For HfAl3 (Cu3Au type), the question was which thickness of a film with (111) faces would bring the mean nearest-neighbour distance to 2.8151 Å, within 0.0004 Å. Runs with PET-OMAD-S in UPET were made to settle it. The available settings were 7, 11.7, 16.4 and 21.1 Å, and no calculations were made between or beyond them.

Starting at 16.4 Å, we found 2.8261 Å. As the first value was too high and its trend unknown, a second run was made at 11.7 Å, which gave 2.8161 Å. The result had moved towards the target without reaching it, so 7 Å was tried next, with 2.8152 Å as the result. This fell within the tolerance, so the search was complete after three runs.

For reference, the runs were tabulated as follows, in the sequence in which they were performed.

| thickness (Å) | mean nearest-neighbour distance (Å) |
|---|---|
| 16.4 | 2.8261 |
| 11.7 | 2.8161 |
| 7 | 2.8152 |